Matching a required defect formation energy within a set of silicon vacancies in crystals that contain tin

The question considered is which of 11 silicon vacancies in crystals that contain tin reaches a defect formation energy of 3.44 eV, with a tolerance of 0.50 eV. The defect formation energy is computed candidate by candidate, with PBEsol in VASP.

Earlier calculations give the following values of outward shift of the neighbours for the candidates.

```
candidate     crystal structure                                                                 defect  mean outward shift of neighbours (Å)
Si5Sn3                     P3m1                             Si vacancy (site 4 of 5), cell of 31 atoms                                -0.479
SnSiO4                     Cmmm  Si vacancy, +1.5% biaxial strain in the (010) plane, cell of 23 atoms                                 0.252
Si2GeSn3N8                   Pm                             Si vacancy (site 1 of 2), cell of 27 atoms                                 0.288
Si11Sn                    P-4m2                             Si vacancy (site 6 of 6), cell of 23 atoms                                -0.158
Si7SnC8                      Cm                             Si vacancy (site 3 of 7), cell of 31 atoms                                 0.430
Si5Ge3Sn4                    Cm                             Si vacancy (site 1 of 5), cell of 35 atoms                                -0.420
Si2GeSnO8                    Pm                             Si vacancy (site 2 of 2), cell of 47 atoms                                 0.185
HfSi2Ge2SnN8                 P1                             Si vacancy (site 2 of 2), cell of 27 atoms                                 0.274
Si3GeSnC3                  P3m1                             Si vacancy (next to 4 C), cell of 31 atoms                                 0.203
Si2GeSnC2                  P3m1                             Si vacancy (4-fold site), cell of 23 atoms                                -0.050
Si3Sn                    Pmn2_1                            Si vacancy (next to 4 Si), cell of 31 atoms                                -0.586
```

For silicon vacancies in crystals that contain tin, earlier results indicate that outward shift of the neighbours and defect formation energy mostly rise together. Candidates with a larger outward shift of the neighbours are therefore expected to have a higher defect formation energy.

Calculated first, the Si vacancy in Si2GeSnO8 has a defect formation energy of 13.86 eV. To bring the result down, a crystal with a smaller outward shift of the neighbours is chosen, namely the Si vacancy in Si3Sn at -0.586 Å, and it yields 1.85 eV. On a straight line through the last two points, the target corresponds to an outward shift of the neighbours of approximately -0.484 Å. The nearest remaining crystal, the Si vacancy in Si5Sn3 (-0.479 Å), gives -0.39 eV. For the Si vacancy in Si5Sn3, the value departed from the target against expectation, which indicates that the outward shift of the neighbours is not the only relevant factor. Since the result is below target, the Si vacancy in Si11Sn is chosen for its larger outward shift of the neighbours of -0.158 Å. It gives 3.23 eV. With this result the target of 3.44 eV is met within the tolerance, and this crystal is therefore the answer.